Using LDA in SIESTA, we search for the thickness of a film with (11-20) faces at which the minimum direct gap of Mg3HgSe2S2 (P3m1) equals 1.911 eV within 0.030 eV. The atomic positions and cell shapes were relaxed with r2SCAN first. Keep in mind that runs exist for 4.1, 6.2, 8.3 and 10.4 Å only.

Starting at 8.3 Å, we obtain 2.179 eV. We are above the target. To find out which direction helps, we run at 10.4 Å as well, which gives 1.899 eV. The run at 10.4 Å gives 1.899 eV and so meets the target. We needed two runs to get here.